For 13 crystals that contain iridium, a density of 16.328 g/cm³ is sought, within 0.300 g/cm³. One candidate at a time is calculated, using r2SCAN+rVV10 in VASP.

The mean atomic mass is already known for each candidate. It is listed below.

\begin{tabular}{lr}
\hline
candidate & mean atomic mass (u) \\
\hline
IrTe6Br3 (R-3c) & 119.8 \\
AlGaIr2 (P4/mmm) & 120.3 \\
HfIr3 (Cu3Au type) & 188.8 \\
HfInIrRu (F-43m) & 146.7 \\
IrO2 (rutile) & 74.7 \\
TiCu4Ir (F-43m) & 82.4 \\
LiIr2Sn (Heusler) & 127.5 \\
Co2NiIrGe4 (Pm) & 82.4 \\
CuIr (P4/mmm) & 127.9 \\
Ti3Ir3Si2Ge (P-62m) & 94.3 \\
NiIrRu2 (P-6m2) & 113.3 \\
PtIrGe2 (Pmn2\_1) & 133.1 \\
HfTlIrRu (F-43m) & 169.0 \\
\hline
\end{tabular}

For crystals that contain iridium, earlier results indicate that mean atomic mass and density mostly rise together. The candidates are chosen with this in mind.

A first calculation is made for Ti3Ir3Si2Ge. It gives 10.638 g/cm³. The result is too low. A higher mean atomic mass is therefore sought. HfInIrRu is chosen (146.7 u), and it gives 14.736 g/cm³. From a straight line through the last two results, about 167.1 u is expected for the mean atomic mass. HfTlIrRu is nearest among those left, with 169.0 u. It gives 16.576 g/cm³. The target of 16.328 g/cm³ is met by this crystal. The search stops here.